A survey of crystals of three elements for a target linear thermal expansion coefficient at 300 K

Among 11 crystals of three elements, we seek one whose linear thermal expansion coefficient at 300 K is 5.74 ×10⁻⁶/K within 0.40 ×10⁻⁶/K, calculating candidates one by one with PBEsol in Quantum ESPRESSO.

Previous calculations provide the shear modulus for all of the candidates. These values are given below.

| candidate | structure | shear modulus (GPa) |
|---|---|---|
| ZrPtSi | half-Heusler | 67.9 |
| ScPO4 | I4_1/amd | 84.3 |
| Ca2ZnN2 | I4/mmm | 48.1 |
| BaSrTe2 | P4/mmm | 19.4 |
| LiNbS2 | P6_3/mmc | 62.8 |
| Ca3SbN | Pm-3m | 53.4 |
| Sc3AlO | Pm-3m | 71.7 |
| Al2SbP | R-3m | 26.8 |
| GeSnO4 | I4_1md | 94.4 |
| WMoC2 | P-3m1 | 244.4 |
| Al3P2N | Cmc2_1 | 56.9 |

The choice is guided by earlier results for crystals of three elements, in which the linear thermal expansion coefficient at 300 K is mostly smaller where the shear modulus is higher.

1. We begin with WMoC2, which gives 4.74 ×10⁻⁶/K.
2. To raise the result, a candidate with a lower shear modulus is needed, and GeSnO4 (94.4 GPa) is calculated next, giving 5.58 ×10⁻⁶/K.

This crystal therefore meets the requirement, and the search is complete.